Target volume per atom among crystals that contain potassium

The question here is which of 13 crystals that contain potassium has a volume per atom of 33.480 Å³, to within 1.000 Å³. We calculate the volume per atom for one candidate at a time with PBE+D4 in CP2K. Below, each candidate is listed with its known mean atomic mass.

\begin{tabular}{lr}
\hline
candidate & mean atomic mass (u) \\
\hline
KCl (rock salt) & 37.3 \\
Rb3K3Ag2O2 (P-4m2) & 62.1 \\
KNa2SbS4 (I-42m) & 41.9 \\
K4LiInF8 (C2/m) & 30.7 \\
K2NaSbS4 (I-42m) & 43.9 \\
Rb3K3Ag2O2 (P4mm) & 62.1 \\
K3Ba (Fm-3m) & 63.7 \\
RbKBr2 (P4/mmm) & 71.1 \\
K2NaGaP2 (Ibam) & 38.8 \\
KBrO3 (R3m) & 33.4 \\
KZnP (P6\_3/mmc) & 45.2 \\
K2Te (antifluorite) & 68.6 \\
RbKBi2O4 (C2) & 75.8 \\
\hline
\end{tabular}

Among crystals that contain potassium, a higher mean atomic mass has mostly gone with a larger volume per atom in earlier results. We use this to choose the next candidate. The search begins with KCl, giving 31.397 Å³. The result is too low. Choosing a higher mean atomic mass, we take KNa2SbS4, whose mean atomic mass is 41.9 u, and get 24.816 Å³. Against the rule of thumb, KNa2SbS4 ends up further from the target. The mean atomic mass is therefore only part of the picture, and the search continues. Since the value is too low, a crystal with a higher mean atomic mass comes next. That is K2NaSbS4, at 43.9 u, and it yields 26.566 Å³. Too low, then, so we look for a higher mean atomic mass and pick KZnP (45.2 u). The result is 24.210 Å³. Contrary to the rule of thumb, KZnP takes us further from the target. The mean atomic mass evidently does not decide everything, and we carry on. Since the value is too low, a crystal with a higher mean atomic mass comes next. That is Rb3K3Ag2O2 (P4mm), at 62.1 u, and it yields 33.267 Å³. This is the crystal in question, found after five runs.